Screening films with (010) faces for a target electron affinity

We search 12 films with (010) faces for one with an electron affinity of 2.75 eV. A deviation of up to 0.09 eV is accepted. Each candidate is calculated in turn with LDA in GPAW 26.7.0. All structures had already been relaxed with r2SCAN. This is a different method from the one used for the values. Earlier calculations give the band gap of each candidate. The table lists them.

```json
[
  {"candidate": "HfTiSe4(010)", "crystal structure": "P2_1/m", "film": "7.7 Å", "band gap (eV)": 0.750},
  {"candidate": "Pb4Te2SeS(010)", "crystal structure": "C2/m", "film": "8.8 Å", "band gap (eV)": 1.030},
  {"candidate": "Si6GeC(010)", "crystal structure": "Cm", "film": "3.7 Å", "band gap (eV)": 0.681},
  {"candidate": "AlGa4As5(010)", "crystal structure": "Cm", "film": "4.0 Å", "band gap (eV)": 1.688},
  {"candidate": "PbCl2(010)", "crystal structure": "Pnma", "film": "4.5 Å", "band gap (eV)": 3.076},
  {"candidate": "OsP2(010)", "crystal structure": "Pnnm", "film": "17.7 Å", "band gap (eV)": 0.593},
  {"candidate": "Ga3AlN4(010)", "crystal structure": "Cm", "film": "4.7 Å", "band gap (eV)": 1.416},
  {"candidate": "ZrHfO4(010)", "crystal structure": "Pmmn", "film": "5.4 Å", "band gap (eV)": 2.375},
  {"candidate": "AlGaInP3(010)", "crystal structure": "Cm", "film": "5.9 Å", "band gap (eV)": 0.590},
  {"candidate": "Ge2Sb2Te5(010)", "crystal structure": "Cm", "film": "12.0 Å", "band gap (eV)": 0.498},
  {"candidate": "LiBO2(010)", "crystal structure": "P2_1/c", "film": "10.9 Å", "band gap (eV)": 5.292},
  {"candidate": "Al2GaAs2P(010)", "crystal structure": "Imm2", "film": "11.9 Å", "band gap (eV)": 1.051}
]
```

Among films with (010) faces, a larger band gap mostly goes with a smaller electron affinity. Earlier results show this. We use it to choose the next candidate. The first crystal tried is Si6GeC(010). The result is 4.44 eV. Since the result is too high, the next candidate has a larger band gap. It is ZrHfO4(010), whose band gap is 2.375 eV. The calculation gives 2.76 eV. The result lies within the tolerance. So this is the crystal sought.